**Which strain along [110] under uniaxial stress gives ZrO2 (P4_2/nmc) the density we want**

We want the strain along [110] under uniaxial stress at which ZrO2 (P4_2/nmc) has a density of 5.668 g/cm³, give or take 0.007 g/cm³. I used MACE-MPA-0 in MACE to find it. The runs are limited to 0, +1.2, +2.4 and +3.6 %.

The first run, at 0 %, gives 5.799 g/cm³. The current value is too high. The relevant fact here is that stretching a crystal usually lowers its density. Following it, the next setting is +2.4 %. That run gives 5.712 g/cm³. A straight line through the last two runs reaches the target at about +3.6 %. The nearest available setting is +3.6 %, which gives 5.667 g/cm³. That result meets the target within the tolerance. No further runs are needed.

Below are all the runs I just described, in the order they were made.

| strain (%) | density (g/cm³) |
|---|---|
| 0 | 5.799 |
| 2.4 | 5.712 |
| 3.6 | 5.667 |